## Searching films that contain indium for a given electron affinity

In this exercise I search 11 films that contain indium for an electron affinity of 4.34 eV, within 0.04 eV, calculating one candidate at a time with PBEsol in the unnamed code. Earlier calculations give the band gap for each candidate, as listed here.

```
candidate          crystal structure    film  band gap (eV)
AlGaIn4As6(010)                   Cm  18.9 Å          0.515
GaInSbAs(11-20)                  R3m   8.6 Å          0.761
GaInAsP(010)                      Cm   4.1 Å          1.623
In2TlP3(11-20)                  P3m1   6.3 Å          0.592
InAs(10-10)                 wurtzite   7.5 Å          0.813
ZnInAsSe(11-20)                  R3m  12.5 Å          0.998
Ga3In3Sb2As4(010)                 Cm  19.2 Å          0.273
GaIn2Sb3(11-20)                 P3m1   4.5 Å          1.026
AlGaIn2As3P(010)                  Cm   6.2 Å          0.362
InTlS2(100)                   I4/mcm  15.5 Å          0.869
GaInP2(11-20)                   P3m1   8.0 Å          1.625
```

Among films that contain indium, earlier results show that a larger band gap mostly comes with a smaller electron affinity. So I use the band gap to decide which candidate to try.

My first calculation is for GaInP2(11-20), which gives 3.82 eV.

Since the value is too low, I move to GaIn2Sb3(11-20), whose band gap is smaller at 1.026 eV. The result is 3.81 eV.

With GaIn2Sb3(11-20) I am further from the target than before, against the rule of thumb. Band gap is not all that matters here, and I keep searching. Since the value is too low, I move to AlGaIn4As6(010), whose band gap is smaller at 0.515 eV. The result is 4.34 eV.

This is the crystal I was after, which ends the search.